## Screening crystals of space group Pmm2 that contain arsenic for a target lattice parameter a

The lattice parameter a of 10 crystals of space group Pmm2 that contain arsenic is calculated one by one with r2SCAN+D3(BJ) (GPAW) until one reaches 4.178 Å within 0.020 Å.

Known mean atomic mass for all candidates:

| candidate | mean atomic mass (u) |
|---|---|
| AlInSbAs | 84.6 |
| Al5GaAs3P3 | 43.5 |
| Ca3AsP | 45.2 |
| Al4As3P | 45.5 |
| AlBAs2 | 46.9 |
| Al5GaAs6 | 54.5 |
| GaTlAsP | 95.0 |
| AlInAsP | 61.9 |
| GaInBiAs | 117.1 |
| AlIn3As4 | 83.9 |

Among crystals of space group Pmm2 that contain arsenic, those with a higher mean atomic mass have mostly had a larger lattice parameter a in earlier results, so the search uses mean atomic mass as a guide.

1. Start with Al4As3P: 3.967 Å.
2. Below target, so higher mean atomic mass next: Al5GaAs6, mean atomic mass 54.5 u, gives 4.003 Å.
3. Linear estimate: mean atomic mass about 98.2 u. Closest remaining candidate GaTlAsP (95.0 u): 4.080 Å.
4. This is too low, so the next candidate has a higher mean atomic mass: GaInBiAs, with 117.1 u. It gives 4.329 Å.

After four runs, the search ends here. Judging by the results to date and the rule used to choose candidates, the mean atomic mass of the wanted crystal should lie between 95.0 u and 117.1 u, but no remaining candidate has a mean atomic mass in that interval. The nearest was GaTlAsP, with 4.080 Å.